**The band gap across crystals of space group I4/mmm and the choice of a candidate**

We search 13 crystals of space group I4/mmm for a crystal with a band gap of 4.89 eV, accepting deviations up to 0.20 eV. Each candidate is calculated separately with PBE+D3(BJ) in VASP 6.6.1. The structures used here were not relaxed in the present calculations but had previously been relaxed with PBEsol. The following table lists the mean atomic mass of each candidate, which is already known.

<table>
<tr><th>candidate</th><th>mean atomic mass (u)</th></tr>
<tr><td>Bi2SO2</td><td>96.40</td></tr>
<tr><td>Ba8Bi4H2O</td><td>130.17</td></tr>
<tr><td>Ag5BrCl4</td><td>76.11</td></tr>
<tr><td>Na5BrCl4</td><td>33.67</td></tr>
<tr><td>Au5BrCl4</td><td>120.66</td></tr>
<tr><td>Cu5BrCl4</td><td>53.94</td></tr>
<tr><td>Na4Li2CdBr8</td><td>57.17</td></tr>
<tr><td>Rb2CdCl4</td><td>60.74</td></tr>
<tr><td>Ba8As4H2O</td><td>94.42</td></tr>
<tr><td>Li5BrCl4</td><td>25.64</td></tr>
<tr><td>SrGa4</td><td>73.30</td></tr>
<tr><td>Ba2PbO4</td><td>77.98</td></tr>
<tr><td>SrCu2Ge2</td><td>71.99</td></tr>
</table>

In earlier results for crystals of space group I4/mmm, those with a higher mean atomic mass have mostly shown a smaller band gap, and the selection of candidates relies on this.

The calculation for Ba2PbO4, the first candidate, yields 1.45 eV. To raise the value toward the target, a crystal with a lower mean atomic mass is chosen next: Na5BrCl4, at 33.67 u, which gives 4.79 eV. With this value inside the tolerance, the crystal sought has been found, and the search ends after two runs.